Which of the 15 films with (010) faces that contain arsenic has an ionisation energy of 5.14 eV, give or take 0.02 eV? I checked one candidate at a time with PBEsol calculations in VASP. Earlier calculations already give the band gap of every candidate, listed below.

| candidate | crystal structure | film | band gap (eV) |
|---|---|---|---|
| Al2Ga4Sb3As3(010) | Cm | 12.5 Å | 0.57 |
| AlB3As2P2(010) | Cm | 6.8 Å | 0.33 |
| As2Te2S(010) | Cm | 3.9 Å | 1.23 |
| AlIn4As2P3(010) | Cm | 6.2 Å | 0.51 |
| AlGa2As3(010) | Cm | 18.1 Å | 0.81 |
| GaAlAs2(010) | Cm | 10.1 Å | 0.68 |
| GaInAsP(010) | Cm | 8.1 Å | 1.08 |
| GaIn4AsP4(010) | Cm | 6.2 Å | 0.51 |
| AlAuAsBr(010) | Cc | 22.8 Å | 1.59 |
| Al5As3P2(010) | Cm | 4.0 Å | 1.97 |
| Ga3InAs4(010) | Cm | 6.1 Å | 0.82 |
| AlGa2In3As3P3(010) | Cm | 18.3 Å | 0.76 |
| Ga3In2As5(010) | Cm | 6.2 Å | 0.23 |
| Al2AsP(010) | Pmc2_1 | 6.8 Å | 1.35 |
| In6AsP5(010) | Cm | 6.3 Å | 0.43 |

For films with (010) faces that contain arsenic, previous results suggest that the band gap and the ionisation energy mostly rise together. Candidates with a larger band gap should therefore have a higher ionisation energy, and I chose on that basis.

I started with As2Te2S(010), which gave 5.37 eV.

The value was above the target. Going to a smaller band gap meant AlGa2In3As3P3(010), at 0.76 eV, which gave 4.86 eV.

A straight line through the last two results puts the target at a band gap of about 1.02 eV. Of the candidates left, GaInAsP(010) comes nearest (1.08 eV), and it gave 5.12 eV.

Since this is within the tolerance, this crystal is the answer, found after three runs.